The strain along [0001] under uniaxial stress is sought at which TiTaMoC3 (P3m1) has a volume per atom of 10.495 Å³ within 0.007 Å³. Each run is an r2SCAN calculation in GPAW 26.7.0. Settings other than -3, -2, -1 and 0 % are not available.

The search begins at -3 %, giving 10.397 Å³.

With the value too low and given that stretching a crystal usually gives it more volume, the next run uses -1 %. It gives 10.494 Å³. The target 10.495 Å³ is met within the tolerance, which ends the search after two runs.